## Searching among crystals that contain aluminium for a target minimum direct gap

Among 13 crystals that contain aluminium, the aim is to find one with a minimum direct gap of 1.96 eV, within 0.10 eV, calculating one candidate at a time with SCAN in GPAW. Relaxed structures were taken from a prior step with PBEsol. Listed below is the mean atomic mass of each candidate, which is already known.

```
candidate       structure  mean atomic mass (u)
AlGaCu2O4           P-3m1                    36
AlInCu2O4            P2/m                    42
Al2BP3               Imm2                    26
Al2BAs2P             P3m1                    41
Al4Ga2As5P           P3m1                    54
Al3InP4             I-42m                    40
Al5Ga2InSb2As6         Pm                    68
HgAl2Se4              I-4                    81
GaAlN2               P3m1                    31
Al5GaN6              P3m1                    24
Al2GaN3             P-3m1                    28
GaAlSb2             P-4m2                    85
Al2BAs3              P3m1                    48
```

As earlier results for crystals that contain aluminium show, those with a higher mean atomic mass tend to have a smaller minimum direct gap, which serves as a guide in choosing candidates.

For Al5GaN6, the first candidate, the minimum direct gap comes out as 4.12 eV.

Next comes Al4Ga2As5P, chosen for its higher mean atomic mass of 54 u because the last result was too high, and it yields 1.39 eV.

According to a linear estimate from the last two results, the target lies at a mean atomic mass of about 48 u. Among those left, Al2BAs3 is nearest (48 u) and gives 0.67 eV.

The result for Al2BAs3 moved away from the target, against the rule of thumb, so mean atomic mass is not all that counts. The search continues. To bring the value up, the next candidate is Al2GaN3, whose mean atomic mass is lower at 28 u. The result is 4.67 eV.

The last two results, joined by a straight line, point to a mean atomic mass of about 42 u. With 42 u, AlInCu2O4 comes closest of the remaining candidates. Its result is 1.48 eV.

From a straight line through the last two points, a mean atomic mass of about 40 u should meet the target. The nearest candidate left is Al3InP4, at 40 u, giving 2.03 eV.

This crystal is therefore the one that was sought.